The in-plane stress of Hf3CN2 (P-3m1) is to be brought to -4.02 GPa, within 0.80 GPa, by varying the biaxial strain in the (0001) plane. Each run is a PBE calculation in VASP. Runs are possible only at the following settings: -1.6, -0.8, +0.8 and +1.6 %.

At +0.8 % the first run gives 4.17 GPa.
-0.8 % is chosen next, because the value is too high and more stretching needs more tensile stress. It gives -4.36 GPa.
That is within the tolerance. The search stops here, after two runs.